### Biaxial strain in the (001) plane as a means to set the density of MnMoGe2 (P2_1)

The question is at which biaxial strain in the (001) plane the density of MnMoGe2 (P2_1) reaches 8.485 g/cm³, within 0.020 g/cm³. Calculations with MACE-MPA-0 in MACE 0.3.16 answer it. Runs are available only at -2, -1, 0, +1 and +2 %.

At 0 %, the first run gives 8.270 g/cm³.

The result so far is too low. Since stretching a crystal usually lowers its density, the next setting is -2 %. It gives 8.498 g/cm³.

With this, the target is reached. Two runs were needed in total.

Interpolation between the runs puts the exact value of 8.485 g/cm³ at about -1.89 %.